Calculations with PBE+D4 in VASP are used to identify which of 15 films with (110) faces has an ionisation energy of 5.20 eV, to within 0.06 eV. They are done one candidate at a time. Structural relaxation was carried out beforehand, with PBEsol. The table below lists the band gap of every candidate, taken from earlier calculations.

```
candidate      crystal structure                     film  band gap (eV)
GaP(110)                       –   10 Å, P at the surface          0.942
RbBr(110)              CsCl type                   11.5 Å          3.658
ZnSe(110)            zinc blende                    4.0 Å          2.446
AlN(110)               rock salt                   11.5 Å          1.175
In2PN(110)                     –    8 Å, N at the surface          0.213
In2O3(110)                  C2/m                   12.7 Å          0.987
Rb2IBr(110)               P4/mmm                   10.6 Å          4.077
Ga5B2N7(110)                   –   11 Å, B at the surface          1.324
In2AsP(110)                    –    9 Å, P at the surface          0.921
CdSe(110)            zinc blende                   12.9 Å          1.203
Ga5In2N7(110)                  –  11 Å, In at the surface          0.233
CaSO4(110)                 F-43m                    6.0 Å          5.133
Hg2TeSe(110)              Pmc2_1                    7.7 Å          0.639
InP(110)                       –    8 Å, P at the surface          1.326
GaN(110)                       –  11 Å, Ga at the surface          1.576
```

Among films with (110) faces, a larger band gap has mostly been found together with a higher ionisation energy in earlier results. The search makes use of this.

We begin with ZnSe(110), which gives 5.73 eV. The value is above the target, which points to a smaller band gap. Accordingly, InP(110) (band gap 1.326 eV) is calculated and gives 5.22 eV. The result falls within the tolerance, and the search among the crystals stops here after two runs.